I ask which of 8 crystals that contain sodium has an effective hole mass of 0.453 mₑ, within 0.080 mₑ, and calculate the effective hole mass for one candidate at a time with TASK in GPAW 26.7.0. Before these calculations I relaxed the crystal structures with a different method, PBEsol. For each candidate, the table gives its minimum direct gap from earlier calculations.

| candidate | structure | minimum direct gap (eV) |
|---|---|---|
| NaInSe2 | R-3m | 2.508 |
| NaInS2 | R-3m | 3.328 |
| Na2Se | antifluorite | 4.609 |
| NaMgAs | P4/nmm | 3.037 |
| NaLiS2 | P3m1 | 2.099 |
| NaMnAs | P4/nmm | 1.810 |
| NaCNO | R3m | 7.518 |
| Na3ClO | Pm-3m | 4.705 |

The choice is guided by a trend seen earlier for crystals that contain sodium. Where the minimum direct gap is larger, the effective hole mass is mostly larger as well.

A first calculation, for NaInS2, gives an effective hole mass of 0.813 mₑ. The value exceeds the target. Next comes NaInSe2, with a smaller minimum direct gap of 2.508 eV, and it gives 0.654 mₑ. Too high. I therefore pick NaLiS2, whose minimum direct gap is smaller at 2.099 eV, and obtain 1.318 mₑ. With NaLiS2 the value moved the wrong way, which shows that minimum direct gap is not the only factor. I carry on. To bring the value down I take NaMnAs, whose minimum direct gap of 1.810 eV is smaller. It yields 0.462 mₑ. This crystal fits 0.453 mₑ, and it ends the search after four runs.